# Searching crystals that contain arsenic for a target mean nearest-neighbour distance

The question is which of 15 crystals that contain arsenic has a mean nearest-neighbour distance of 2.62 Å, within 0.02 Å. The mean nearest-neighbour distance is calculated with LDA in VASP, one candidate at a time.

Known values of mean atomic mass for the candidates are as follows.

```
candidate,structure,mean atomic mass (u)
Ga3AsP2O12,C2,29.9
Al2GaAsP2,P3m1,43.4
In3SbAsP,Imm2,95.4
Mg2SiSnAs4,I-4,61.9
BaRh2As2,I4/mmm,98.6
Al3In2As5,R3m,68.5
NiGeAs,half-Heusler,68.7
LaFeAsO,P4/nmm,71.4
OsAs2,Pnnm,113.4
Hg2AsI,R3m,150.8
Ga2InAsN2,P3m1,59.5
Ga6SbAs3N2,P3m1,66.1
AlAgPbAs2,Pmmm,98.4
Li2SnBiAsS6,P3,55.4
In3As2P,Imm2,87.5
```

Earlier results show a trend among crystals that contain arsenic: the mean atomic mass and the mean nearest-neighbour distance mostly rise together, so a higher mean atomic mass points to a larger mean nearest-neighbour distance. The candidates are chosen accordingly.

First, NiGeAs is calculated, giving a mean nearest-neighbour distance of 2.47 Å.

Since the result falls short of the target, the next choice is In3As2P, whose mean atomic mass of 87.5 u is higher. It yields 2.56 Å.

From a linear estimate, the target should correspond to a mean atomic mass of about 100.0 u. Next is BaRh2As2, whose mean atomic mass of 98.6 u is nearest to that, giving 2.61 Å.

The search therefore ends here, with this crystal as the one sought.